Screening crystals of three elements by band gap

The search asks which of 10 crystals of three elements has a band gap of 2.06 eV, within 0.08 eV. The band gap is calculated with PBE in GPAW 26.7.0, one candidate at a time. Structural relaxation was done in a separate, earlier step with PBEsol, and the values here were computed on the resulting structures.

For every candidate, the mean atomic mass is known in advance and is listed in the following table.

| candidate | structure | mean atomic mass (u) |
|---|---|---|
| LiInO2 | I4_1/amd | 38 |
| ZrZnBr6 | R-3 | 80 |
| Al2GaTl | P2/m | 82 |
| TiTa2W | C2/c | 148 |
| HfSn3O8 | C2/m | 55 |
| Co2SiGe | P2_1 | 55 |
| LuIr3B2 | P6/mmm | 129 |
| Ba2TiO4 | I4/mmm | 55 |
| GaIn2P3 | P3m1 | 65 |
| CoCuAg2 | Pmm2 | 85 |

For crystals of three elements, earlier results show that the mean atomic mass and the band gap mostly move in opposite directions, with a higher mean atomic mass usually meaning a smaller band gap. This pattern guided which candidates were tried.

The search begins with Ba2TiO4, and the calculation gives 1.85 eV. That result is too low, so the next candidate is a crystal with a lower mean atomic mass: LiInO2, whose mean atomic mass is 38 u. It gives 2.01 eV. This crystal is the one that was looked for, and the search stopped here.